### How to search crystals that contain cadmium for a target maximum zone-centre phonon frequency without LO shift

Our goal is a crystal with a maximum zone-centre phonon frequency without LO shift of 134.83 cm⁻¹, within 20.00 cm⁻¹, chosen from 11 crystals that contain cadmium. The calculations use PBE in SIESTA 5.4.2, and we run them for one candidate at a time.

For each candidate, the mean nearest-neighbour distance is already known from earlier calculations. The table that follows lists them.

```
candidate     structure  mean nearest-neighbour distance (Å)
ZnCdO2             P3m1                                2.048
ZnCd              Fd-3m                                2.862
In2Cd      antifluorite                                3.027
MgCd              Fd-3m                                3.023
MgCdSe2             R3m                                2.633
InCd2O             Cmcm                                2.548
Hf2Cd            I4/mmm                                3.067
CdNiS2              R3m                                2.324
CdHgS2           P4/mmm                                2.775
Zn3CdO4            P3m1                                2.020
Al2CdSe4         spinel                                2.609
```

When we choose among the candidates, a pattern from earlier results helps. In crystals that contain cadmium, those with a larger mean nearest-neighbour distance mostly have a lower maximum zone-centre phonon frequency without LO shift.

We start with MgCd, whose maximum zone-centre phonon frequency without LO shift comes out as 241.93 cm⁻¹.

The result is above the target. Moving to a larger mean nearest-neighbour distance leads to Hf2Cd, whose mean nearest-neighbour distance is 3.067 Å. The calculation gives 142.68 cm⁻¹.

That is within the tolerance, which means we have found the crystal we wanted.